Which strain along [100] under uniaxial stress gives GeSn (Pmma) the wanted mean nearest-neighbour distance

Here is how I found the strain along [100] under uniaxial stress at which GeSn (Pmma) has a mean nearest-neighbour distance of 2.5955 Å, to within 0.0008 Å. All runs were done with PET-OMAD-S in UPET 0.3.1. Runs are possible only at -1.6, -0.8, 0, +0.8 and +1.6 %, so that is the set of settings to choose from.

To begin with I tried 0 %, which gave 2.5872 Å.

The value so far was too low, and since stretching a crystal usually moves its atoms apart, the next setting had to lie on the side that corrects this. I chose +1.6 %, which gave 2.5951 Å. Since this lies within the tolerance, the search was complete after two runs.